### Search over pressure for the static permittivity of Rb2S (antifluorite)

At which pressure does the static permittivity of Rb2S (antifluorite) reach 5.3, within 0.1? Calculations with PBEsol in ABINIT answer this. Runs are available only at 0, 2, 4, 6 and 8 GPa.

The run at 0 GPa comes first and gives 6.3. With the extreme setting, the first result was too high. The search therefore continued on the one remaining side with 2 GPa, which gave 5.6.

Continuing in the same direction, the next run at 6 GPa gives 5.1. By a straight line through the two latest values, the target lies at about 4.4 GPa. At 4 GPa, the nearest setting, the result is 5.3. This lies within the tolerance of the target, so the search ends.

The table below lists all runs described above, in the order in which they were made.

<table>
<tr><th>pressure (GPa)</th><th>static relative permittivity</th></tr>
<tr><td>0</td><td>6.3</td></tr>
<tr><td>2</td><td>5.6</td></tr>
<tr><td>6</td><td>5.1</td></tr>
<tr><td>4</td><td>5.3</td></tr>
</table>